**Selecting a candidate by band gap from crystals that contain nitrogen**

Target: a band gap of 3.347 eV, within 0.100 eV, among 10 crystals that contain nitrogen. Each candidate is calculated in turn with LDA in CP2K. Relaxation of the crystal structures had been carried out with PBEsol beforehand.

Known values of mean atomic mass for all candidates are given in the following table.

| candidate | structure | mean atomic mass (u) |
|---|---|---|
| Si3N4 | Fd-3m | 20.04 |
| YSc2N3 | Immm | 36.81 |
| AlIn2N3 | Cmc2_1 | 49.77 |
| Zr2Ti3N5 | R-3m | 39.61 |
| Sc3AlInN5 | Cm | 34.67 |
| AlGa3As4N8 | P3m1 | 40.49 |
| BN | zinc blende | 12.41 |
| Sn3N4 | P6_3/m | 58.88 |
| Y2Sc2InN5 | C2/m | 45.26 |
| YSc2Ga3N6 | P3m1 | 39.34 |

Within crystals that contain nitrogen, the mean atomic mass and the band gap have tended to move in opposite directions: those with a higher mean atomic mass mostly have a smaller band gap. This informs the choice.

1. Zr2Ti3N5 was calculated first and gives 0.000 eV.
2. Since the result falls short, BN is chosen for its lower mean atomic mass of 12.41 u. Result: 4.443 eV.
3. The next choice follows a straight line through the last two results, which reaches the target at a mean atomic mass near 19.12 u. Nearest remaining is Si3N4 (20.04 u), with 3.237 eV.

After three runs, the search ends without a candidate. The guiding rule and the data collected place the required mean atomic mass between 12.41 u and 20.04 u, and no remaining untried candidate lies there. Closest result: Si3N4, with 3.237 eV.